Calculations with PBEsol, performed in CP2K, are used to find the pressure at which Sn2CO2 (I-4m2) has a lattice parameter a of 3.512 Å, allowing a deviation of 0.003 Å. Calculations are available only at the settings 0, 1.5, 3 and 6 GPa.

At 3 GPa, the first calculation yields 3.504 Å. It is established that pressure usually shortens the lattice parameters. Since the value so far is too low, the search moved to 0 GPa, where the calculation gave 3.531 Å. A straight line fitted to the previous two runs crosses the target at about 2.1 GPa. The next calculation uses the closest available setting, 1.5 GPa, and yields 3.517 Å. Although the target of 3.512 Å lies between the results for 1.5 GPa and 3 GPa, which are adjacent settings, neither result is within the tolerance. Of the two, 1.5 GPa comes closest, giving 3.517 Å. Interpolating linearly between them, the target would be reached at about 2.1 GPa.